Finding a crystal with a chosen band gap among crystals of four elements

Which of 9 crystals of four elements has a band gap of 3.3 eV, within 0.1 eV? We calculate the band gap for one candidate at a time. Each run uses CAM-B3LYP in VASP. Structure relaxation was done separately, with PBEsol.

The table below lists the candidates with their known mean atomic mass.

```
candidate           mean atomic mass (u)
Ba2ScBiO6 (R-3)                       62
ScInAu2S4 (P222_1)                    85
NaIn3P2Te2 (P-4m2)                    86
KIn3P2Te2 (P-4m2)                     88
LiIn3P2Te2 (P-4m2)                    84
Sr2ScBiO6 (R-3)                       53
Be2Hg3Se4S (I-4m2)                    97
In3AgP2Te2 (P-4m2)                    96
Zn3Be2Se4S (I-4m2)                    56
```

We know something about crystals of four elements from earlier results. When their mean atomic mass rises, their band gap mostly falls. So a candidate with a higher mean atomic mass likely has a smaller band gap.

KIn3P2Te2 is calculated first. Its band gap is 3.7 eV. The last result is too high. We therefore try In3AgP2Te2, whose mean atomic mass of 96 u is higher. This gives 3.3 eV. This crystal meets the tolerance. The search ends after two runs.